At what pressure does the lattice parameter a of ZrNbCN (P4/mmm) reach 3.137 Å, within 0.002 Å? We answer this with PBEsol calculations in GPAW. Only a fixed set of settings can be run: 0, 4, 8, 12 and 16 GPa.

Our first setting is 0 GPa. It gives 3.168 Å. The last value was too high. Since pressure usually shortens the lattice parameters, the right move is toward 8 GPa. The result there is 3.142 Å. That step went the right way, but not far enough. The next run is at 16 GPa, further on. It gives 3.119 Å. The target lies between the results at 8 GPa and 16 GPa. So the next run is at 12 GPa, between the two. It gives 3.130 Å. The settings 8 GPa and 12 GPa are neighbours, and the target of 3.137 Å lies between their results. Neither result is within the tolerance, though. The closest is 8 GPa, with 3.142 Å. A straight line between the two results reaches the target at about 9.7 GPa.